In this example we wanted to know at which strain along [010] under uniaxial stress the transverse strain of Al3GaIn2N6 (Cm) reached -0.20 %, within 0.04 %. We answered this with MACE-MPA-0 calculations in MACE. We restricted ourselves to -1.6, -0.8, +0.8 and +1.6 %, because no calculations could be carried out at any other setting.

The first run, at +1.6 %, gave -0.40 %. At this point the value was too low. We knew that a crystal that is stretched in one direction usually shrinks across it, so we chose +0.8 % as the next setting, on the side that this pointed to. It gave -0.20 %. Since this was close enough to the target of -0.20 %, no further runs were needed.